We look for the biaxial strain in the (100) plane at which the in-plane stress of LiBeAs (P4/nmm) equals 2.46 GPa, allowing a tolerance of 0.50 GPa. The answer comes from calculations with r2SCAN+D3(BJ) in GPAW. The data set covers the settings -3, -1.5, +1.5 and +3 % and no others.

We begin at −1.5 %, where the calculation gives −2.56 GPa.

The value so far is too low. Since more stretching needs more tensile stress, the next setting to try is +3 %, which gives 4.15 GPa.

The last two results, joined by a straight line, reach the target at about +1.9 %. Taking the nearest available setting, +1.5 %, gives 2.23 GPa.

This is close enough to 2.46 GPa to stop, after three runs in total.